## Finding a wanted density of states near the Fermi level among crystals of space group Cm that contain sulfur

My question here is which of 9 crystals of space group Cm that contain sulfur reaches a density of states near the Fermi level of 0.46 states/eV per atom, with a tolerance of 0.01 states/eV per atom. I answered it by calculating candidates one after another with LDA in FLEUR. The geometries come from an earlier relaxation with PBE+D3(BJ).

I list here the mean atomic mass of the candidates, a quantity already available for all of them.

```
candidate  mean atomic mass (u)
NbWS4                        67
TiSnSe3S                     73
ZrMo2S6                      53
TaWS4                        82
NbMoS4                       53
TaMoS4                       68
ZrSnSe2S2                    72
ReWS4                        83
TiMoS4                       45
```

Earlier results for crystals of space group Cm that contain sulfur show that those with a higher mean atomic mass mostly have a lower density of states near the Fermi level. I use this to guide the choice of the next candidate.

I began with NbMoS4, for which the density of states near the Fermi level comes out as 0.49 states/eV per atom.

Since the value exceeds the target, the next candidate should have a higher mean atomic mass. I chose NbWS4 (67 u) and obtained 0.46 states/eV per atom.

This crystal is the one sought, and two runs were enough to find it.